The 9 crystals of four elements are searched for a formation energy of -0.277 eV/atom, within 0.050 eV/atom, by calculating one candidate at a time with AM05 in Quantum ESPRESSO 7.5.

The table lists the volume per atom of each candidate, as obtained in earlier calculations.

| candidate | structure | volume per atom (Å³) |
|---|---|---|
| HgPbSeS | P4/mmm | 24.47 |
| BaSrTi2O6 | Fm-3m | 12.28 |
| TaMoCO | P3m1 | 10.68 |
| GaInBiAs | R3m | 30.07 |
| NbMoCN | P3m1 | 10.46 |
| GaInBP3 | P3m1 | 18.90 |
| ZrSiCN | P4/mmm | 10.96 |
| LiMgOs2O6 | R32 | 10.09 |
| Be2Hg2SeS3 | P3m1 | 20.33 |

For crystals of four elements, earlier results link a larger volume per atom mostly to a higher formation energy. The search uses this to choose candidates.

The first candidate is TaMoCO, with a formation energy of -0.803 eV/atom. To bring the value up, BaSrTi2O6 with a larger volume per atom (12.28 Å³) is calculated next: -3.114 eV/atom. BaSrTi2O6 moved the result away from the target, so the volume per atom is not the only factor. The search continues. To bring the value up, GaInBiAs with a larger volume per atom (30.07 Å³) is calculated next: -0.087 eV/atom. Too high, hence a smaller volume per atom. HgPbSeS, at 24.47 Å³, gives -0.255 eV/atom. This crystal meets the target -0.277 eV/atom within the tolerance and ends the search after four runs.